Finding the strain along [010] under uniaxial stress that gives CoCuSiGe (Pmc2_1) a set density

The task: find the strain along [010] under uniaxial stress that gives CoCuSiGe (Pmc2_1) a density of 7.136 g/cm³, within 0.007 g/cm³. We calculate with PBEsol in VASP 6.6.1. We can run the calculation only at -2.4, -1.2, 0, +1.2 and +2.4 %.

We begin with -1.2 %. This gives 7.240 g/cm³. Physics points the way here: stretching a crystal usually lowers its density. With the value too high, we pick +1.2 %. The result is 7.170 g/cm³.

The linear estimate from the last two runs is about +2.4 %. The nearest setting we can use is +2.4 %. The result is 7.135 g/cm³. We are within the tolerance now, and the search stops after three runs.